For NiSi (Pnma), we look for the biaxial strain in the (001) plane that brings the minimum optical phonon frequency to 150.5 cm⁻¹, to within 0.6 cm⁻¹, using PET-OMat-S calculations in UPET. Runs can be done only at 0, +1, +2 and +3 %, and at no other settings.

We start at 0 %, which gives 156.5 cm⁻¹. Run one used an extreme setting, and its value was too high. That leaves settings on one side only, and +1 % comes next, giving 155.3 cm⁻¹. Since the last step helped but fell short, we continue to +3 %. The result is 144.8 cm⁻¹. The last two runs, joined by a straight line, suggest about +1.9 %. At +2 %, the nearest setting on offer, the result is 150.3 cm⁻¹. That is within tolerance of the target, so the search stops here after four runs.

For reference, the runs described so far are collected below in the order in which they were made.

| strain (%) | min. optical phonon at Γ (cm⁻¹) |
|---|---|
| 0 | 156.5 |
| 1 | 155.3 |
| 3 | 144.8 |
| 2 | 150.3 |